Sought is the biaxial strain in the (0001) plane at which Mg6Te2SeS3 (P31m) has a volume per atom of 26.61 Å³, within 0.02 Å³. Calculations with PET-OMAD-S in UPET are used. Calculations can be carried out only at -0.5, 0, +0.5 and +1 %.

At 0 %, a value of 26.35 Å³ is obtained. It is known that stretching a crystal usually gives it more volume. With the current value too low, +0.5 % was therefore chosen next, and 26.47 Å³ was obtained. A straight line through the last two runs reaches the target at about +1.08 %. The nearest available setting is +1 %, which gives 26.60 Å³. The search ends at +1 %, where 26.60 Å³ is obtained, meeting the target of 26.61 Å³ after three runs.